## A search among crystals that contain scandium for a given linear thermal expansion coefficient at 300 K

The task is to find, among 13 crystals that contain scandium, one with a linear thermal expansion coefficient at 300 K of 14.66 ×10⁻⁶/K ± 0.40 ×10⁻⁶/K. Candidates are calculated one by one with PBEsol in VASP 6.6.1. Earlier calculations give the formation energy for each candidate. They are listed below.

| candidate | structure | formation energy (eV/atom) |
|---|---|---|
| Y3ScPt4Sb4 | P-43m | −1.22 |
| Sc4Sb3P | Pm-3m | −1.03 |
| YSc2N3 | P-3m1 | −1.98 |
| ScAl | CsCl type | −0.47 |
| ScInCu2 | Heusler | −0.35 |
| ScHf3B8 | P6/mmm | −1.06 |
| Sc3ZrN4 | Pm-3m | −2.11 |
| ScAg2 | I4/mmm | −0.33 |
| LaSc3P4 | Pm-3m | −1.40 |
| YSc3Pt4Sb4 | P-43m | −1.19 |
| MgScAg2 | Heusler | −0.30 |
| Sc3SnC | Pm-3m | −0.86 |
| ScTaO4 | I-4m2 | −3.27 |

For crystals that contain scandium, earlier results link formation energy and linear thermal expansion coefficient at 300 K. A higher formation energy usually comes with a larger linear thermal expansion coefficient at 300 K. The next candidate is chosen on this basis. First comes YSc2N3, with a linear thermal expansion coefficient at 300 K of 8.30 ×10⁻⁶/K. The result lies below the target. Next is ScAl, with a higher formation energy of −0.47 eV/atom. It gives 12.82 ×10⁻⁶/K. Since this falls short of the target, the search moves to a higher formation energy. MgScAg2 has −0.30 eV/atom and gives 16.08 ×10⁻⁶/K. Since this exceeds the target, the search moves to a lower formation energy. ScInCu2 has −0.35 eV/atom and gives 14.81 ×10⁻⁶/K. This crystal meets the target of 14.66 ×10⁻⁶/K. The search stops here.